Strain along the line at right angles to a shortest lattice vector under uniaxial stress required for a target ionisation energy of MgCdCl4 (single layer)

At which strain along the line at right angles to a shortest lattice vector under uniaxial stress does the ionisation energy of MgCdCl4 (single layer) reach 7.894 eV, within 0.005 eV? Calculations with PBEsol in Quantum ESPRESSO 7.5 answer this. The accessible settings are limited to -2, -1, 0, +1 and +2 %.

First run: 0 %, with 7.925 eV. Too high, with no direction known from one run. A second run at -2 % gives 7.866 eV. The last two runs, joined by a straight line, reach the target at about -1.1 %. The run at -1 %, the nearest setting, yields 7.897 eV. The result is within the tolerance, so the search stops here, after three runs.